Searching crystals of four elements for a given minimum direct gap

Using PBE in VASP, we go through 10 crystals of four elements one at a time, looking for a minimum direct gap of 0.6 eV within 0.1 eV. The table lists the volume per atom of each candidate, as known from earlier calculations.

| candidate | volume per atom (Å³) |
|---|---|
| Mg2NbAlS6 (R3) | 20.4 |
| SrHfAl2O6 (P4/mmm) | 10.2 |
| TaV2SbO10 (Pm) | 13.3 |
| Zn6SnTe6Se (Cm) | 28.7 |
| La2YAlO6 (R-3) | 13.3 |
| Bi4PBrO4 (C2/m) | 19.9 |
| YScBi2O6 (P3m1) | 14.2 |
| LaY2NbO7 (Cmcm) | 13.9 |
| Li2MgTa2O7 (I4/mmm) | 11.9 |
| Al3B3AsP5 (Pmm2) | 16.4 |

We can use a trend from earlier results. For crystals of four elements, the minimum direct gap is mostly smaller where the volume per atom is larger.

Our first calculation, for TaV2SbO10, gives 1.5 eV. Since the result is above the target, we pick Al3B3AsP5, with a larger volume per atom of 16.4 Å³. Result: 0.7 eV. That is within the tolerance, so the search is over.